Which of 10 crystals of space group Pm has a formation energy of -0.897 eV/atom, within 0.040 eV/atom? The formation energy is calculated for one candidate at a time, with PBE+D3(BJ) in the unnamed code.

Earlier calculations give the volume per atom of each candidate. The table below lists them.

```json
[
  {"candidate": "Ga8Se5S3", "volume per atom (Å³)": 23.486},
  {"candidate": "Al8Se5S3", "volume per atom (Å³)": 23.467},
  {"candidate": "W3MoTe4Se4", "volume per atom (Å³)": 22.399},
  {"candidate": "TaMo3Se2S6", "volume per atom (Å³)": 18.209},
  {"candidate": "VBiP2Br2", "volume per atom (Å³)": 23.738},
  {"candidate": "CrWO6", "volume per atom (Å³)": 14.950},
  {"candidate": "Ti4TeSeS6", "volume per atom (Å³)": 20.022},
  {"candidate": "In8Se5S3", "volume per atom (Å³)": 28.405},
  {"candidate": "W3MoTe7Se", "volume per atom (Å³)": 24.130},
  {"candidate": "NbW3Te8", "volume per atom (Å³)": 24.606}
]
```

In crystals of space group Pm, the volume per atom and the formation energy mostly rise together, as earlier results show. Those with a larger volume per atom thus tend to have a higher formation energy. This guided the search.

First, NbW3Te8 is tried. It gives a formation energy of -0.172 eV/atom. The result is too high. The next crystal, Ti4TeSeS6, has a smaller volume per atom of 20.022 Å³. It yields -1.296 eV/atom. By a linear estimate, the target lies at a volume per atom of about 21.649 Å³. The nearest candidate left is W3MoTe4Se4 (22.399 Å³). It gives -0.312 eV/atom. Of the values computed in three runs, the one for Ti4TeSeS6 (-1.296 eV/atom) came closest. By those results and the search rule, the wanted crystal should have a volume per atom between 20.022 Å³ and 22.399 Å³. No untried candidate falls there, so the search ends without a result.